The aim is to find the strain along [110] under uniaxial stress at which Al7NiPt2Ru4 (P4mm) has a transverse strain of −0.286 %, within 0.060 %. The transverse strain is calculated with r2SCAN in VASP 6.6.1. Calculations are available only at -2.4, -1.2, +1.2 and +2.4 %.

We start at −1.2 %, which gives 0.309 %. It is known that a crystal that is stretched in one direction usually shrinks across it. With the value so far too high, the search moves to +2.4 %, which yields −0.557 %. The last two runs, joined by a straight line, point to about +1.3 %. At +1.2 %, the nearest available setting, the result is −0.289 %. The target value −0.286 % is reached within the tolerance, which ends the search.